**Pressure as a handle on the mean nearest-neighbour distance of Ni2Cu3AgSn2 (R3m)**

Here's the question: at which pressure does the mean nearest-neighbour distance of Ni2Cu3AgSn2 (R3m) reach 2.576 Å, to within 0.003 Å? We answer it with PET-OMat-S calculations in UPET. The runs available to us cover 0, 2.5, 5 and 10 GPa, and nothing in between.

The first run, at 0 GPa, gives 2.607 Å.

With the value too high, and given that pressure usually brings the atoms closer together, the next setting to try is 2.5 GPa. It gives 2.591 Å.

If the change were linear, the target would be at about 4.8 GPa. Nearest to that is 5 GPa, and the run there gives 2.576 Å.

Here the result is inside the tolerance, and the search is done after three runs.